We looked for a crystal with a transverse speed of sound of 3.349 km/s, within 0.080 km/s, among 10 crystals that contain gallium. Each candidate was calculated in turn with PET-OMat-S in UPET 0.3.1.

The table below lists the volume per atom of the candidates, taken from earlier calculations.

```
candidate,structure,volume per atom (Å³)
Sc3Ga2N5,Immm,10.869
YSc2Ga2N5,R3m,11.448
GaIn3Bi4,P-43m,38.797
AlGa5As5N,Pm,21.140
Ce2GaSb4As,I4mm,25.011
GaIn2Sb2As,Pmn2_1,31.893
GaInP2,P-4m2,23.560
GaCu6Sb,Pmm2,13.695
AlGa4As5,Cm,23.765
BaGa4Au3,P4/mmm,22.385
```

In choosing among the candidates, use was made of earlier results for crystals that contain gallium: those with a larger volume per atom had mostly shown a lower transverse speed of sound.

The first candidate was AlGa5As5N, whose transverse speed of sound came out at 2.889 km/s. This was too low, so a crystal with a smaller volume per atom was taken next: GaCu6Sb, whose volume per atom was 13.695 Å³. It gave 2.026 km/s. With GaCu6Sb, the search moved away from the target, contrary to the rule of thumb. The volume per atom clearly did not account for everything, and the search continued. Since the result was too low, the search moved to Sc3Ga2N5, a crystal with a smaller volume per atom of 10.869 Å³. Its value was 4.201 km/s. A straight line through the two most recent results met the target at a volume per atom of about 11.976 Å³. Since YSc2Ga2N5 came nearest with 11.448 Å³, it was taken next and gave 3.320 km/s. This crystal matched the target, and the search was complete after four runs.